Goal: find the biaxial strain in the (0001) plane at which Re3MoTe4S4 (R3m) has a density of 7.802 g/cm³ (±0.030 g/cm³). All runs used PBE in VASP. Runs are only available at -3, -1.5, 0, +1.5 and +3 %.

First run at −1.5 %, result 8.227 g/cm³. So far the result is too high. Because stretching a crystal usually lowers its density, the setting moves to 0 %, which gives 8.079 g/cm³. Drawing a straight line through the last two results gives about +2.8 %. At +3 %, the closest setting, the result is 7.794 g/cm³. This is within the tolerance, and the search is done.